# Search for a density of states near the Fermi level target among crystals of space group R3m

Which of the 10 crystals of space group R3m has a density of states near the Fermi level of 0.058 states/eV per atom, to within 0.010 states/eV per atom? Calculations with PBE+D3(BJ) in CP2K 2026.2 answer this, taking one candidate at a time. Before the calculations reported here, each structure was relaxed using PBE. The mean atomic mass of each candidate is already known and is listed below.

| candidate | mean atomic mass (u) |
|---|---|
| Si2Ge5C3 | 46 |
| GeSn4C3 | 73 |
| Li4CuAgBi2 | 77 |
| GaInCuO4 | 45 |
| InAu2SnSb2 | 145 |
| AuSbTe2 | 143 |
| Ga2Sb3AsP4 | 70 |
| GaInAsN | 68 |
| ZnSiSbAs | 73 |
| AlInSbN | 69 |

In earlier results for crystals of space group R3m, the density of states near the Fermi level mostly rises with the mean atomic mass: a higher mean atomic mass goes with a higher density of states near the Fermi level. The candidates are chosen accordingly. Starting with AuSbTe2, the calculated density of states near the Fermi level is 0.592 states/eV per atom. Too high. Next: GaInCuO4, with a lower mean atomic mass (45 u). Result: 0.049 states/eV per atom. The tolerance is met, and this crystal is the one looked for. The search took two runs.